### Finding a target band gap among crystals of space group C2/m that contain oxygen

Question: which of 8 crystals of space group C2/m that contain oxygen has a band gap of 4.84 eV, within 0.08 eV? Method: LDA in GPAW, one candidate per run. The geometries used here come from an earlier relaxation with PBE+D3(BJ).

For all candidates, the mean atomic mass is known in advance. It is listed here.

| candidate | mean atomic mass (u) |
|---|---|
| SeO3 | 31.74 |
| MgZnH4O4 | 15.77 |
| LiPH2O2 | 11.99 |
| P2TeO8 | 28.87 |
| TeO3 | 43.90 |
| MgCdH4O4 | 20.47 |
| AgPH2O2 | 28.81 |
| CaMgH4O4 | 13.24 |

Earlier results for crystals of space group C2/m that contain oxygen show that a higher mean atomic mass mostly goes with a smaller band gap. This guides the choice of candidates. Starting with AgPH2O2 gives 1.90 eV. Too low. CaMgH4O4 is chosen next for its lower mean atomic mass of 13.24 u. The result is 3.87 eV. The value falls short. Moving to a lower mean atomic mass, the next candidate is LiPH2O2 (11.99 u). It gives 4.83 eV. The crystal meets the target. No further candidates are needed.